**Finding the biaxial strain in the (0001) plane that gives Rb6CuAuO2 (P-6m2) a chosen band gap**

My aim was to find the biaxial strain in the (0001) plane for which the band gap of Rb6CuAuO2 (P-6m2) comes to 0.97 eV with an accuracy of 0.01 eV. I did this with PBE+D4 in CP2K 2026.2. The atomic positions and cell shapes come from a relaxation that I had done before with PBEsol. The settings available to me were 0, +1.2, +2.4 and +3.6 %, and no others.

For a starting point I chose 0 %. This gave 1.02 eV.

I began with the extreme setting, but the value it gave was too high. All remaining settings lay on one side of it. With +1.2 % I obtained 0.98 eV. That is close enough to the target of 0.97 eV, and the search ended after two runs.